Calculations with r2SCAN in the unnamed plane-wave code are made, candidate by candidate, to find which of 11 crystals that contain nitrogen reaches a mean nearest-neighbour distance of 2.094 Å within 0.020 Å. Each candidate is listed below with its known mean atomic mass.

```
candidate,structure,mean atomic mass (u)
Sr4Bi2PN,Amm2,101.7
VWCN,R3m,65.2
Ag5I2N,R-3m,100.9
TiMoN,R3m,52.6
Li2PdPt2SN8,C2/m,46.8
In3AsPN,P3m1,77.4
Al5GaP3N3,P3m1,28.3
Ti2TaNbN4,Cmmm,53.2
YAlN2,C2/m,36.0
In2PN,P3m1,68.7
Zr2Ti2NbWN6,P3m1,53.2
```

Among crystals that contain nitrogen, a higher mean atomic mass has mostly gone with a larger mean nearest-neighbour distance in earlier results. The choice of candidate is guided by this. Calculation of the first candidate, YAlN2, yields 2.029 Å. A higher mean atomic mass is sought because the last value is too low. The candidate TiMoN (52.6 u) is taken and gives 2.081 Å. A value of 2.081 Å is obtained for TiMoN, within the tolerance of the target, and the search is ended.